For Sr2HfTiO6 (P4/mmm), we search for the strain along [001] under uniaxial stress that yields a minimum direct gap of 2.476 eV, allowing a deviation of 0.006 eV. Each trial is a calculation with PBEsol in Quantum ESPRESSO. A run is possible at each of -1.2, 0, +1.2 and +2.4 %, and these are the only settings we can use.

A first calculation at 0 % returns 2.572 eV. So far the value is above the target. To learn which way to go, we make a second run at +2.4 %, and it returns 2.476 eV. That is within the tolerance around the target of 2.476 eV, which brings the search to an end.